Objective: a mean nearest-neighbour distance of 2.5158 Å ± 0.0020 Å for Zr2TiPtSi4 (Pm), reached by adjusting the biaxial strain in the (001) plane. Method: PET-MAD-S 1.6, run in UPET 0.3.1. Calculations are restricted to the settings -1, 0, +1 and +2 %.

A first run at 0 % gives a value of 2.5112 Å. Status: the value is too low. It is known that stretching a crystal usually moves its atoms apart. Setting +2 % lies on the side this indicates, and its result is 2.5303 Å. Runs at 0 % and +2 % lie on either side of the target. At +1 %, in between, the value is 2.5228 Å. Neither 0 % nor +1 % gives a result within tolerance, although the target of 2.5158 Å lies between them and no setting exists in between. The better of the two is 0 %, at 2.5112 Å. A linear estimate places the target at approximately +0.4 %.